**Screening crystals that contain aluminium for a chosen formation energy**

One at a time, 14 crystals that contain aluminium are calculated with PET-OMat-S in UPET 0.3.1 until one has a formation energy of −0.490 eV/atom, within 0.040 eV/atom.

Earlier calculations give the mean nearest-neighbour distance of each candidate:

| candidate | mean nearest-neighbour distance (Å) |
|---|---|
| LiAl (Fd-3m) | 2.745 |
| AlHgSbS (R3m) | 2.485 |
| Al2GaN3 (P-3m1) | 2.062 |
| Al5In3Au4 (P-42m) | 2.671 |
| YAl5N6 (R3) | 1.931 |
| Al5GaSbP5 (Cm) | 2.404 |
| Al3SbAs2 (Imm2) | 2.515 |
| Al3InAsP3 (Cm) | 2.410 |
| AlCoNiIr (Pmmm) | 2.575 |
| AlGa3Sb2As2 (P1) | 2.542 |
| Al2Pd3 (I4/mmm) | 2.577 |
| TiAl2Ni (Heusler) | 2.639 |
| HfAlB4 (Pmmm) | 1.984 |
| Sc3AlInN5 (I4mm) | 2.144 |

Among crystals that contain aluminium, a larger mean nearest-neighbour distance mostly goes with a higher formation energy, according to earlier results. The search uses this.

For Al5In3Au4, the first candidate, the formation energy is −0.336 eV/atom. This is more than the target, which points toward a smaller mean nearest-neighbour distance. AlCoNiIr, with 2.575 Å, gives −0.345 eV/atom. The value is too high, so AlHgSbS is tried next for its smaller mean nearest-neighbour distance of 2.485 Å. It gives −0.263 eV/atom. AlHgSbS does not follow the rule of thumb: its result is further from the target. Other factors besides the mean nearest-neighbour distance play a part, and the search continues. As the result exceeds the target, we turned to a crystal with a smaller mean nearest-neighbour distance, namely Al5GaSbP5 (2.404 Å), which yields −0.484 eV/atom. The search therefore ends here with the crystal sought.